The question is at which strain along [11-20] under uniaxial stress the transverse strain of AlGa5N6 (P31m) reaches 0.45 %, within 0.05 %. Calculations with PBE in VASP 6.6.1 answer it. Calculations are available only at -2, -1, +1 and +2 %, so the answer must be chosen from these settings.

The first run, at +1 %, gives -0.23 %. Because a crystal that is stretched in one direction usually shrinks across it, a value that is too low calls for a move to -1 %. That setting gives 0.24 %. A linear estimate places the target at about -1.9 %. At -2 %, the nearest available setting, the result is 0.48 %. The target of 0.45 % is thereby reached within the tolerance, after three runs in total.